# Setting the strain along [010] under uniaxial stress to match a wanted density for ZrHfO4 (Pc)

At what strain along [010] under uniaxial stress does ZrHfO4 (Pc) reach a density of 8.044 g/cm³, to within 0.006 g/cm³? To find out, we run PBE calculations in VASP at several settings. The settings available for a run are 0, +0.8, +1.6 and +2.4 %, and nothing in between.

We start at 0 % and get 8.086 g/cm³. The result so far is too high. Since stretching a crystal usually lowers its density, the next run moves to +1.6 %, which gives 8.005 g/cm³. From the last two runs, a linear estimate lands at about +0.83 %. The closest setting we have is +0.8 %. There the value is 8.046 g/cm³. The result falls within the tolerance, which completes the search.